## Searching crystals that contain ruthenium for a given density of states near the Fermi level

The task is to find, among 13 crystals that contain ruthenium, one with a density of states near the Fermi level of 1.25 states/eV per atom, within 0.04 states/eV per atom. Candidates are calculated one by one with PBEsol+SOC in VASP 6.6.1. The geometries come from an earlier relaxation with r2SCAN. Known beforehand: the mean atomic mass of every candidate.

```
candidate          structure  mean atomic mass (u)
Ru2Mo                 I4/mmm                  99.4
Ni2Ru2SiGe              P4mm                  70.0
Fe2RuSn                F-43m                  82.9
MnRu                    Imma                  78.0
Ca2LiRuO6               I4/m                  28.4
Ti3Ru4                I4/mmm                  78.3
NbPtRu2               P4/mmm                 122.5
Pd3Ru             Cu3Au type                 105.1
Ba2TiRuO6             P4/mmm                  52.0
Ru2W                  I4/mmm                 128.7
Ru3Ge               P6_3/mmc                  94.0
BaRuO3      cubic perovskite                  57.3
Ni3Ru             Cu3Au type                  69.3
```

For crystals that contain ruthenium, a higher mean atomic mass mostly goes with a higher density of states near the Fermi level. We use this to pick the next candidate.

1. Ti3Ru4 is calculated first. It gives 1.10 states/eV per atom.
2. Since the result is too low, the next candidate has a higher mean atomic mass. This is Fe2RuSn, with 82.9 u. Its result: 0.67 states/eV per atom.
3. For Fe2RuSn the value went the wrong way. The rule of thumb failed here. The mean atomic mass is not the only factor. The search continues. Since the result is too low, the next candidate has a higher mean atomic mass. This is NbPtRu2, with 122.5 u. Its result: 0.81 states/eV per atom.
4. The last result is too low. So a crystal with a higher mean atomic mass is next: Ru2W, with 128.7 u. It gives 1.23 states/eV per atom.

The result is within the tolerance. The search ends with this crystal.